# Exercise: searching films with (11-20) faces for a wanted ionisation energy

We have 10 films with (11-20) faces. We look for one with an ionisation energy of 4.942 eV, within 0.030 eV. Each candidate is calculated separately with LDA, using SIESTA. The structures used here come from an earlier relaxation with PBEsol. From earlier calculations, each candidate has a known band gap. The table gives them.

| candidate | crystal structure | film | band gap (eV) |
|---|---|---|---|
| GeSnTeSe(11-20) | R3m | 4.2 Å | 0.834 |
| AlGaIn2Sb4(11-20) | P3m1 | 8.9 Å | 1.029 |
| AlGaPN(11-20) | R3m | 6.9 Å | 0.628 |
| Al2GaAs2P(11-20) | P3m1 | 4.0 Å | 1.884 |
| In3Sb2As(11-20) | P3m1 | 4.5 Å | 1.248 |
| Cs4CuRhC4(11-20) | P-3m1 | 8.4 Å | 0.758 |
| AlGaInAs3(11-20) | P3m1 | 6.2 Å | 0.321 |
| Al2SbAs(11-20) | R3m | 8.4 Å | 0.852 |
| AlGaInSb3(11-20) | P3m1 | 4.4 Å | 1.190 |
| MgTe(11-20) | wurtzite | 9.1 Å | 2.768 |

To choose, we look at earlier results for films with (11-20) faces. There, a higher ionisation energy mostly goes with a larger band gap.

First we calculate Al2GaAs2P(11-20). This gives 5.700 eV. Too high. We move to a smaller band gap and choose AlGaInSb3(11-20) (1.190 eV). This gives 5.001 eV. By a linear estimate, the target needs a band gap of about 1.131 eV. The nearest crystal left is AlGaIn2Sb4(11-20), with 1.029 eV. Its value is 4.935 eV. This crystal is the one we were looking for.